### Finding the share of La replaced by Y that gives La2O3 (P-3m1) a target volume per atom

Here we search for the share of La replaced by Y that brings the volume per atom of La2O3 (P-3m1) to 13.3 Å³ within 0.2 Å³, using PBEsol in CP2K. The available settings are 0, 25, 50, 75 and 100 %, and no others can be used for a run.

We begin with 50 %, which gives 14.9 Å³. That is too high, and from a single run we cannot tell which way to go. A second run at 0 % gives 16.3 Å³. The direction was wrong, so we go to the other side, to 100 %, and get 13.3 Å³. So the answer is 100 %, giving 13.3 Å³. It took three runs to get there.